### Tuning the shortest interatomic distance of Zr (diamond) through the pressure

The question here is at which pressure the shortest interatomic distance of Zr (diamond) reaches 2.735 Å, within 0.005 Å, and we answer it with PBE calculations in the unnamed plane-wave code. What we have to work with is a fixed set of settings, namely -2, -1, 0, 0.3, 0.7, 1.5, 3, 5, 7.5 and 10 GPa.

Our opening run at 0 GPa yields 2.719 Å.

What we have so far is too low. Physics helps here: pressure usually brings the atoms closer together. Following that, the next setting is -2 GPa, and it gives 2.773 Å.

Drawing a straight line through the last two points puts the target near -0.59 GPa, so we go to -1 GPa, the closest available setting, and get 2.744 Å.

The target of 2.735 Å lies between the results for the neighbouring settings -1 GPa and 0 GPa, and since there is nothing available between them and neither result is within the tolerance, no setting meets the target. The closest is -1 GPa, with 2.744 Å. A straight line between the two would hit the target at about -0.64 GPa.